The search covered 12 films that contain arsenic, and the aim was an ionisation energy of 5.624 eV, within 0.050 eV. The ionisation energy was obtained for each candidate in turn with LDA in CP2K 2026.2. For each candidate, the band gap was available from previous calculations, as the table shows.

<table>
<tr><th>candidate</th><th>crystal structure</th><th>film</th><th>band gap (eV)</th></tr>
<tr><td>Ga2AsP(11-20)</td><td>P3m1</td><td>3.9 Å</td><td>1.79</td></tr>
<tr><td>Al3AsP2(100)</td><td>Pmn2_1</td><td>3.9 Å</td><td>2.14</td></tr>
<tr><td>NaAsF6(001)</td><td>–</td><td>8 Å, F at the surface</td><td>5.20</td></tr>
<tr><td>Hg2AsI(11-20)</td><td>R3m</td><td>6.7 Å</td><td>1.54</td></tr>
<tr><td>Ga2BSb2As(100)</td><td>Imm2</td><td>4.0 Å</td><td>0.92</td></tr>
<tr><td>Mn2As2O7(110)</td><td>C2/m</td><td>5.2 Å</td><td>1.28</td></tr>
<tr><td>GaIn2As3(010)</td><td>Imm2</td><td>12.6 Å</td><td>0.47</td></tr>
<tr><td>AlGaSbAs(11-20)</td><td>R3m</td><td>8.3 Å</td><td>0.81</td></tr>
<tr><td>B3AsN2(100)</td><td>Imm2</td><td>7.1 Å</td><td>1.35</td></tr>
<tr><td>Al5SbAs2P2(010)</td><td>Imm2</td><td>4.0 Å</td><td>1.29</td></tr>
<tr><td>CdSnAs2(11-20)</td><td>R-3m</td><td>4.0 Å</td><td>1.12</td></tr>
<tr><td>CdAs(001)</td><td>Pbca</td><td>8.0 Å</td><td>0.74</td></tr>
</table>

Earlier results for films that contain arsenic had shown that those with a larger band gap mostly had a higher ionisation energy, and this guided the choice.

1. The first crystal calculated was Ga2BSb2As(100). Its ionisation energy came out at 4.935 eV.
2. The result fell short of the target, and a candidate with a larger band gap was chosen, Hg2AsI(11-20) at 1.54 eV. This gave 5.628 eV.

With this, the crystal in question had been found, and the search concluded.